At which strain along [0001] under uniaxial stress does the volume per atom of Sb2Te2Se (R-3m) reach 31.209 Å³, within 0.050 Å³? We answer this with PET-MAD-S 1.6+D3(BJ) calculations in UPET. The search is limited to 0, +1.2, +2.4 and +3.6 %. Runs at other settings are not possible.

First run: +2.4 %, giving 31.553 Å³. The value so far is too high. Since stretching a crystal usually gives it more volume, the next setting is 0 %. It gives 31.051 Å³. A straight line through the last two runs reaches the target near +0.8 %. The closest available setting is +1.2 %, which gives 31.301 Å³. Neighbouring settings 0 % and +1.2 % bracket the target of 31.209 Å³. Neither result is close enough. The nearer one is +1.2 %, with 31.301 Å³. A straight line between them meets the target at about +0.8 %.